# Setting the density of Ba2ZrTiO6 (Fm-3m) by varying the biaxial strain in the (001) plane

We search for the biaxial strain in the (001) plane that sets the density of Ba2ZrTiO6 (Fm-3m) to 6.08 g/cm³ within 0.02 g/cm³. Each run uses r2SCAN in the unnamed plane-wave code. Calculations are available only at -2, -1, 0, +1 and +2 %.

At -1 %, the first calculation yields 6.25 g/cm³.
The result to date is too high. The next step follows from the fact that stretching a crystal usually lowers its density. Setting 0 % gives 6.16 g/cm³.
A straight line through the last two runs reaches the target near +0.9 %. The nearest available setting is +1 %. It gives 6.08 g/cm³.
This agrees with the target within the tolerance, and the search ends.